## Finding a target mean nearest-neighbour distance among crystals of space group R3m

The aim was to find, among 14 crystals of space group R3m, one whose mean nearest-neighbour distance is 2.00 Å to within 0.03 Å. I used PBEsol in VASP and calculated one candidate at a time. The table below gives the known mean atomic mass of every candidate.

```json
[
  {"candidate": "AlGa3AsN3", "mean atomic mass (u)": 44.1},
  {"candidate": "Na2Cd3Se3S", "mean atomic mass (u)": 72.5},
  {"candidate": "AlGaSbAs", "mean atomic mass (u)": 73.3},
  {"candidate": "TaGe2B", "mean atomic mass (u)": 84.3},
  {"candidate": "Ca2TiSnO6", "mean atomic mass (u)": 34.3},
  {"candidate": "Ge4SnTe2Se3", "mean atomic mass (u)": 90.1},
  {"candidate": "GaCuO2", "mean atomic mass (u)": 41.3},
  {"candidate": "Al4Sb3As", "mean atomic mass (u)": 68.5},
  {"candidate": "HgSnTeSe", "mean atomic mass (u)": 131.5},
  {"candidate": "Si3Ge4C3", "mean atomic mass (u)": 41.1},
  {"candidate": "LiSbS2", "mean atomic mass (u)": 48.2},
  {"candidate": "Si3Pb", "mean atomic mass (u)": 72.9},
  {"candidate": "Y2ScAl2N5", "mean atomic mass (u)": 34.7},
  {"candidate": "CdHg4Se5", "mean atomic mass (u)": 131.0}
]
```

For crystals of space group R3m, earlier results indicate that a higher mean atomic mass mostly goes with a larger mean nearest-neighbour distance, and I chose the candidates with this in mind.

The first candidate is GaCuO2, and its mean nearest-neighbour distance comes out as 1.90 Å. Too low, so I looked for a higher mean atomic mass and took LiSbS2 (48.2 u). The result is 2.43 Å. Since the result is too high, the next candidate has a lower mean atomic mass. I chose AlGa3AsN3 (44.1 u), which gives 2.01 Å. This crystal meets the target of 2.00 Å, and I ended the search here.